Locating a target formation energy among crystals of space group P6_3mc that contain nitrogen

A formation energy of -0.416 eV/atom, to within 0.020 eV/atom, is the aim of a search among 9 crystals of space group P6_3mc that contain nitrogen. Candidates are calculated one at a time with PBEsol in Quantum ESPRESSO 7.5. The table below lists the mean nearest-neighbour distance of the candidates as known from earlier calculations.

```
candidate	mean nearest-neighbour distance (Å)
LiRuN	2.05
AlGa2N3	1.92
In4PN3	2.21
CrN	1.96
Sc5C3N	2.13
AlIn3N4	1.99
NaSnN	2.30
MoN	2.13
WN	2.15
```

For crystals of space group P6_3mc that contain nitrogen, a larger mean nearest-neighbour distance has mostly been found together with a higher formation energy. The next candidate is chosen on this basis.

1. The search starts with MoN, giving -0.645 eV/atom.
2. As the value is too low, In4PN3 is calculated next, its mean nearest-neighbour distance being larger at 2.21 Å. The result is 0.000 eV/atom.
3. A straight line through the last two results places the target at a mean nearest-neighbour distance of about 2.16 Å. Of the remaining candidates, WN comes nearest (2.15 Å) and gives -0.404 eV/atom.

The crystal sought is thus found after three runs.